The aim is to find, among 15 crystals of space group Pm, one with a transverse speed of sound of 2.19 km/s to within 0.07 km/s. I compute the transverse speed of sound for one candidate at a time using PET-OMAD-S in UPET 0.3.1.

The mean atomic mass is already known for every candidate and is listed below.

```
candidate     mean atomic mass (u)
AlIn5Sb4As2                    103
Zn4TeSeS2                       67
Ta3NbSe6                       111
TaNb3BiAsP2                    101
Zr3HfSi3Ge                      76
Al3GaSbAs2P                     57
SiGe4SnN8                       39
Li6CrSiO8                       16
Hf2GeN4                         69
Ge2TeSe                         88
Zr2HfTiSi3Ge                    71
HfTi2TaSi8                      57
ZrTiPd2Si4                      58
Si3SnPbC3                       56
NaLaAl2As2                      61
```

Earlier results for crystals of space group Pm show that those with a higher mean atomic mass mostly have a lower transverse speed of sound. I use this trend to guide the choice of the next candidate.

Zn4TeSeS2 is calculated first and gives 2.34 km/s. Too high. A crystal with a higher mean atomic mass comes next, namely Zr2HfTiSi3Ge at 71 u, which gives 3.50 km/s. Zr2HfTiSi3Ge does not follow the rule of thumb, indicating that factors other than the mean atomic mass also count. Since the value is too high, the next candidate should have a higher mean atomic mass. I take Ta3NbSe6 (111 u), which yields 2.19 km/s. This crystal is the one sought, as its value is close enough to 2.19 km/s to meet the tolerance.